Zn2GeSbP (P4mm): volume per atom against pressure

Problem: find the pressure for which the volume per atom of Zn2GeSbP (P4mm) equals 20.26 Å³ within a tolerance of 0.10 Å³. Calculations use PBE in GPAW. Consider only 0, 1.5, 3 and 6 GPa, since runs at any other setting are not possible here.

We begin at 1.5 GPa and obtain 21.82 Å³. The current result is too high. It is known that pressure lowers the volume per atom. The search therefore moves to 3 GPa, which gives 21.22 Å³.

From the last two runs, a linear estimate gives 5.4 GPa. The run at the nearest setting, 6 GPa, yields 20.23 Å³. The value is accepted. In total, three runs were made.